Which of 12 crystals that contain boron has a minimum direct gap of 2.51 eV, within 0.08 eV? We calculate the minimum direct gap one candidate at a time with PBEsol in VASP 6.6.1. Known values of the mean nearest-neighbour distance, taken from earlier calculations, are given for all candidates in the table.

| candidate | structure | mean nearest-neighbour distance (Å) |
|---|---|---|
| B4Sb2AsP | Cm | 2.0664 |
| YAlB2N4 | P3m1 | 1.7141 |
| Cd2B2O5 | P-1 | 1.5583 |
| B2PN | I-42d | 1.7053 |
| ScInB2O6 | R-3 | 1.5358 |
| GaB2PN2 | I-4m2 | 1.7722 |
| BP | R-3m | 1.8600 |
| GaIn2B3N6 | Cm | 1.7219 |
| In5B3N8 | Cmm2 | 1.8505 |
| B8SbAsP6 | Amm2 | 1.9746 |
| Sc3In4BN8 | P3m1 | 2.0114 |
| B3BiAs2 | P3m1 | 2.0997 |

Earlier results for crystals that contain boron show that those with a larger mean nearest-neighbour distance mostly have a smaller minimum direct gap. This guides the choice of candidates.

1. For BP, the first candidate, the result is 2.35 eV.
2. Since the result falls short, the next pick has a smaller mean nearest-neighbour distance: In5B3N8 at 1.8505 Å, yielding 0.41 eV.
3. Contrary to the rule of thumb, In5B3N8 moved further from the target. Mean nearest-neighbour distance alone does not decide the outcome, and we carry on. With the result too low, we turn to ScInB2O6, which has a smaller mean nearest-neighbour distance (1.5358 Å). Result: 4.37 eV.
4. The linear estimate from the last two results is a mean nearest-neighbour distance of about 1.6836 Å. B2PN, with 1.7053 Å, is nearest among those left and gives 2.20 eV.
5. The value lies below the target. Next is Cd2B2O5, whose mean nearest-neighbour distance of 1.5583 Å is smaller, and it gives 2.55 eV.

With this result, the crystal that was looked for is found after five runs.